Calculations with PBEsol+DMFT in w2dynamics 1.1.5 on the bands of Quantum ESPRESSO 7.5 are made for one candidate after another, to find which of 11 crystals that contain copper has a quasiparticle mass enhancement of 1.389 within 0.020. Structural relaxation had been carried out earlier with r2SCAN, not with the method of these calculations. DMFT describes the paramagnet at 600 K.

From earlier calculations, the candidates have the following values of maximum lasting d-shell moment.

```
candidate	max. lasting moment of a d shell (μB)
TaCuRu2 (Heusler)	0.15
LaCuO3 (R-3c)	0.10
Al2Ni2Cu3Ag3 (Pm)	0.40
Sr2CuSO2 (Immm)	0.02
Ti2Cu3 (I4/mmm)	0.38
Ni3Cu3Sn2 (Pm)	0.07
Co4CuPt3O8 (R-3m)	0.00
TiAlCu2 (P4/mmm)	0.47
AlNi2Cu (P4/mmm)	0.02
Al2CuRu (Cmme)	0.14
CuPtMo2 (Pmm2)	0.12
```

The choice is guided by earlier results for crystals that contain copper: in these, a larger maximum lasting d-shell moment mostly accompanies a larger quasiparticle mass enhancement. First, LaCuO3 is calculated, giving 1.315. As the value is below the target, TaCuRu2 is tried next, having a larger maximum lasting d-shell moment (0.15 μB). It yields 1.131. The result for TaCuRu2 does not follow the rule of thumb and lies further from the target. Factors other than the maximum lasting d-shell moment must matter, so the search is continued. Since the result is too low, Ti2Cu3 is chosen next for its larger maximum lasting d-shell moment of 0.38 μB. The result is 1.374. With the target at 1.389, this result is close enough, and the search concludes with this crystal.